Among 11 crystals that contain sulfur, we seek one with a band gap of 2.517 eV ± 0.060 eV, computing candidates in turn with GLLB-SC using GPAW. Before these calculations, each structure was relaxed with r2SCAN+rVV10. The table gives the known mean atomic mass of every candidate.

```
candidate,mean atomic mass (u)
Mo4Te5SeS2 (Cm),97.1
W2Mo2Se7S (P3m1),95.4
Sn4Se3S (Pm),93.0
PbS (Cmcm),119.6
SnPS3 (R-3),49.2
HfSn2Se3S3 (Cm),83.2
Pd2SiGeS6 (Cm),50.6
Ge2SeS (Pm),64.1
Mo4Te5Se2S (Cm),101.0
PbS (rock salt),119.6
Ge4Se3S (Pm),69.9
```

The choice is guided by earlier results for crystals that contain sulfur: those with a higher mean atomic mass mostly have a smaller band gap.

PbS (rock salt) is tried first, with a band gap of 1.057 eV. The value is too low. Ge2SeS, with a lower mean atomic mass (64.1 u), gives 1.703 eV. This is too low, so a crystal with a lower mean atomic mass follows: SnPS3 (49.2 u), giving 2.521 eV. This crystal fulfils the requirement, and the search is complete after three runs.